**Reaching a target volume per atom in Ni3Ag3Sn2 (Pm) through the biaxial strain in the (001) plane**

To find the biaxial strain in the (001) plane at which Ni3Ag3Sn2 (Pm) has a volume per atom of 15.71 Å³ (within 0.03 Å³), I ran PBEsol calculations in VASP. We can run the calculations at 0, +1, +2 and +3 % and at no other setting.

At 0 %, the first calculation gives 15.28 Å³. So far the value is too low. The next setting follows from the fact that stretching a crystal usually gives it more volume, which points to +2 %. Its result is 15.61 Å³. From the last two runs, a linear estimate lands at about +2.6 %. At +3 %, the closest setting available, the result is 15.78 Å³. Settings +2 % and +3 % are neighbours, and their results enclose 15.71 Å³. Neither is close enough. The nearest result is 15.78 Å³, from +3 %. Drawing a straight line between the two, the target would be reached near +2.6 %.